The target is a volume per atom of 21.08 Å³ for TiSb2 (I4/mcm), to within 0.02 Å³. The setting varied is biaxial strain in the (001) plane, and each run uses PBEsol in the unnamed code. Calculations are available only at the following settings: 0, +0.5, +1 and +1.5 %.

A first calculation at 0 % returns 20.96 Å³. So far the result is too low, and stretching a crystal usually gives it more volume. The search therefore moves to +0.5 %, which gives 21.08 Å³. Here the result is close enough to 21.08 Å³ to fall within the tolerance, which ends the search.